Search among crystals that contain oxygen for a given band gap

Using B3LYP in PySCF, the band gap is calculated for candidates from 10 crystals that contain oxygen in turn until one lies within 0.2 eV of 3.2 eV. Before the present calculations, each structure was relaxed with PBE.

The following table gives the known mean atomic mass of each candidate.

```
candidate         structure  mean atomic mass (u)
SiGeO4                F-43m                    27
Ca3SnO                Pm-3m                    51
ZnO             zinc blende                    41
GeO2                  Fd-3m                    35
Ca3PbO                Pm-3m                    69
SiO2                  Fd-3m                    20
Ca3GeO                Pm-3m                    42
SnO2                  Fd-3m                    50
PbTiO3     cubic perovskite                    61
PbTiO3                 P4mm                    61
```

The candidates are crystals that contain oxygen. For such crystals that contain oxygen, earlier results link a higher mean atomic mass with a smaller band gap in most cases. The choice relies on this link. The search starts with Ca3PbO, which gives 0.8 eV. Since the value is below the target, a crystal with a lower mean atomic mass is chosen next. This is SnO2 (50 u), which gives 3.2 eV. This crystal meets the target, which ends the search.